We look for a shear modulus of 166 GPa, within 5 GPa, among 16 crystals that contain nitrogen. Each candidate gets its own PET-OMAD-S calculation in UPET. We start from earlier calculations of the formation energy. The table gives it for every candidate.

```
candidate	formation energy (eV/atom)
YAlIn2N4 (I4/mmm)	-0.6074
Zr2HfC2N (P3m1)	-1.3534
Sc3Ga2N5 (C2/m)	-1.2933
SiGePbN4 (I2_12_12_1)	-0.0571
Zr3InN4 (Pm-3m)	-1.3211
Zr4CN3 (Pm-3m)	-1.7501
Ta2WN3 (P-62m)	-1.0972
Hf3W3C5N (P31m)	-0.4062
Al2B3P4N (Cm)	-0.1941
AlIn5N6 (P3m1)	-0.2014
Hf3CN2 (P-3m1)	-1.6885
Y2Sc3In3N8 (Cmm2)	-1.1498
Sc3AlN4 (Pm-3m)	-1.8031
Al2In3BN6 (P31m)	-0.4252
Sr2NCl (R-3m)	-1.5343
ScAl2Ga3N6 (Cm)	-1.0615
```

The choice is guided by earlier results. For crystals that contain nitrogen, a higher formation energy mostly means a lower shear modulus.

AlIn5N6 is calculated first and gives 53 GPa. The result is below the target, so we pick a crystal with a lower formation energy. This is Sr2NCl, with -1.5343 eV/atom. It yields 31 GPa. Sr2NCl does not follow the rule of thumb. Its result lies further from the target. The formation energy is clearly not the only factor, and the search goes on. Since the result is too low, the next choice is Sc3AlN4, with a lower formation energy of -1.8031 eV/atom. The calculation gives 167 GPa. This crystal is the one we were looking for. The search ends after three runs.